### Which strain along [001] under uniaxial stress sets the transverse strain of Cu2ZnSnS4 (I-42m) to a given value

Target: transverse strain of Cu2ZnSnS4 (I-42m) equal to −0.60 % within 0.06 %, varying strain along [001] under uniaxial stress. Method PBEsol, code GPAW 26.7.0. There are no runs outside -1.6, -0.8, +0.8 and +1.6 %, so intermediate settings cannot be checked.

A first run at −0.8 % yields 0.31 %.

The value so far is too high. Since a crystal that is stretched in one direction usually shrinks across it, the next setting to try is +1.6 %, which gives −0.61 %.

So +1.6 % is the answer, giving −0.61 % against a target of −0.60 %, after two runs.